# Searching crystals of space group Cmmm for a target density

The question is which of 10 crystals of space group Cmmm has a density of 4.35 g/cm³, within 0.50 g/cm³. We calculate the density one candidate at a time with LDA in VASP 6.6.1.

Each candidate's mean atomic mass is known beforehand and is listed here.

```
candidate,mean atomic mass (u)
WMo,140
CsRb,109
TiSi,38
Al3Ni5,47
Ge,73
TiW,116
BaSr,112
TaV,116
Nb8N5,63
TaRe,184
```

For crystals of space group Cmmm, earlier results point to a trend: the mean atomic mass and the density mostly rise together. So a higher mean atomic mass suggests a higher density, and we pick accordingly.

The first candidate is Nb8N5, and its density comes out at 8.51 g/cm³.

That is too high, so we move to a crystal with a lower mean atomic mass: TiSi, at 38 u. It gives 4.59 g/cm³.

The search is done, since this crystal is the match. Total: two runs.